## Search among crystals that contain carbon for a given maximum zone-centre phonon frequency without LO shift

The aim is to find which of 9 crystals that contain carbon has a maximum zone-centre phonon frequency without LO shift of 695.12 cm⁻¹, within 20.00 cm⁻¹. The maximum zone-centre phonon frequency without LO shift is calculated for one candidate at a time with PET-OMat-S in UPET.

Earlier calculations provide the mean nearest-neighbour distance of all candidates. They are collected in the table below.

| candidate | mean nearest-neighbour distance (Å) |
|---|---|
| Hf4Sb4C (I4/mmm) | 2.6551 |
| HfNbC2 (P-6m2) | 2.3104 |
| Li2YB2C (I4/mmm) | 1.9405 |
| TiZnCO (R3m) | 1.9385 |
| Ta4VC5 (R-3m) | 2.1982 |
| TiTaC (P3m1) | 2.1551 |
| TaSi5SnC5 (P3) | 1.9939 |
| Si5SnC4 (Cm) | 1.8750 |
| Si4Ge3SnC2 (Cm) | 2.1037 |

The candidates are crystals that contain carbon. For such crystals that contain carbon, earlier results link a larger mean nearest-neighbour distance with a lower maximum zone-centre phonon frequency without LO shift in most cases. The choice relies on this link. TiZnCO is calculated first and gives 741.73 cm⁻¹. The value exceeds the target, so the search moves to a larger mean nearest-neighbour distance. TaSi5SnC5, at 1.9939 Å, gives 757.84 cm⁻¹. The rule of thumb fails for TaSi5SnC5, whose result lies further from the target. The mean nearest-neighbour distance is thus not decisive on its own, and further candidates are calculated. To bring the value down, Si4Ge3SnC2 is calculated next, with a larger mean nearest-neighbour distance of 2.1037 Å. It yields 705.72 cm⁻¹. With this result the target of 695.12 cm⁻¹ is met, and the search stops after three runs.